# Setting the biaxial strain in its plane to reach a chosen electron affinity in WS2 (single layer)

We want to find the biaxial strain in its plane at which the electron affinity of WS2 (single layer) reaches 3.736 eV, within 0.020 eV. We answer this with calculations using PBE in ABINIT. Only the following settings are possible for the runs: -1, -0.5, 0, +0.5 and +1 %.

At +0.5 %, the first run gives 4.004 eV.

The result is too high. One run is not enough to show the direction. So we also run at 0 %, which gives 3.911 eV.

From the last two runs, a straight line puts the target near -0.94 %. We use -1 %, which is nearest. This gives 3.726 eV.

This is within the tolerance of the target, so the search ends.

Every run from the steps above appears in the table below, with the first run at the top.

| strain (%) | electron affinity (eV) |
|---|---|
| 0.5 | 4.004 |
| 0 | 3.911 |
| -1 | 3.726 |